The aim here is to find the pressure that gives BaCaZrHfO6 (Pmmm) a density of 6.458 g/cm³, within 0.020 g/cm³. All runs use PET-MAD-S 1.6, in UPET 0.3.1. Runs are available only at 0, 3, 6 and 9 GPa.

The search starts at 6 GPa. This gives 6.568 g/cm³. The next run uses 3 GPa and gives 6.463 g/cm³. This choice follows from the last result, which was too high, and from the fact that pressure raises the density. The search ends here. At 3 GPa, the value is 6.463 g/cm³, within the tolerance. It took two runs.